**Screening crystals of two elements for a set value of Debye temperature**

Which of 12 crystals of two elements has a Debye temperature of 431.40 K, within 10.00 K? The Debye temperature is calculated with PET-OMat-S in UPET, one candidate at a time. For each candidate, the volume per atom is already available from previous calculations.

```
candidate    structure  volume per atom (Å³)
TaRu3       Cu3Au type                 14.79
GeC        zinc blende                 12.19
Zr3Hf             Pmmm                 23.02
MgCu2           P6/mmm                 14.47
MoAs         NiAs type                 16.28
ZnIr         CsCl type                 13.97
AlCu8           I4/mmm                 12.06
CdS        zinc blende                 26.15
Si5Ge7              C2                 20.16
ThBi         CsCl type                 30.68
MgPb3            P-6m2                 29.90
AlCu3       Cu3Au type                 12.41
```

In earlier results for crystals of two elements, the volume per atom and the Debye temperature mostly move in opposite directions: a larger volume per atom comes with a lower Debye temperature. The search uses this.

Starting with ThBi, the result is 144.00 K.

Since the value is too low, the search moves to a smaller volume per atom. MoAs, with 16.28 Å³, gives 434.33 K.

This is the crystal sought. The search ends after two runs.